This section searches 14 crystals of space group Pm for one with a transverse speed of sound of 1.72 km/s. A deviation of 0.08 km/s is allowed. Each candidate is calculated separately with SevenNet-l3i5 in SevenNet 0.13.0.

For each candidate, the volume per atom is already known from earlier work. The table shows these values.

| candidate | volume per atom (Å³) |
|---|---|
| Ta2W3C2N3 | 10.672 |
| WSiC2 | 11.655 |
| NiPd3Ir2Si3 | 13.852 |
| Ta2NbAs2P | 18.313 |
| ZnCd5Se5S | 28.136 |
| ZrHfGeSnO8 | 12.102 |
| Hf4Cr2C3N3 | 11.373 |
| NiPt4W2Si5 | 14.909 |
| TaNbIr4Mo2Si4 | 14.762 |
| CoNi3Si3Ge | 12.392 |
| Sc3AlN4 | 12.760 |
| Ga4In2SbAs4P | 26.060 |
| NiPd3Ru2Si3 | 13.714 |
| Si8Ge3C5 | 13.945 |

Earlier results for crystals of space group Pm show a trend. Those with a larger volume per atom mostly have a lower transverse speed of sound. We use this to guide the choice.

First, Ta2NbAs2P is calculated. The result is 1.88 km/s. Since the value is too high, the search moves to a larger volume per atom. The next candidate is Ga4In2SbAs4P, with 26.060 Å³. It gives 2.31 km/s. For Ga4In2SbAs4P, the value went further from the target. This does not fit the rule of thumb. The volume per atom alone does not decide the result. I continued the search. Since the value is too high, the search moves to a larger volume per atom. The next candidate is ZnCd5Se5S, with 28.136 Å³. It gives 1.71 km/s. This crystal meets the target. No further candidates need to be checked.